### Mean nearest-neighbour distance of TaNbC (P3m1) as a function of thickness of a film with (11-20) faces

At which thickness of a film with (11-20) faces does the mean nearest-neighbour distance of TaNbC (P3m1) equal 2.1165 Å, within 0.0020 Å? r2SCAN calculations in the unnamed code are used to answer this. Runs are available at 4.7, 6.2, 7.8 and 9.3 Å and at no intermediate or further settings.

A first run at 4.7 Å results in 2.0973 Å. The first run used a setting at one end of the available range, and the result was too low. Only settings on one side are therefore left, and 6.2 Å was run next. It gave 2.1081 Å. Since the value moved toward the target but did not reach it, the next run is at 9.3 Å, further in the same direction. It gives 2.1303 Å. The results at 6.2 Å and 9.3 Å enclose the target. A run at 7.8 Å, which lies between these settings, gives 2.1177 Å. This is within the tolerance, so the search ends after four runs.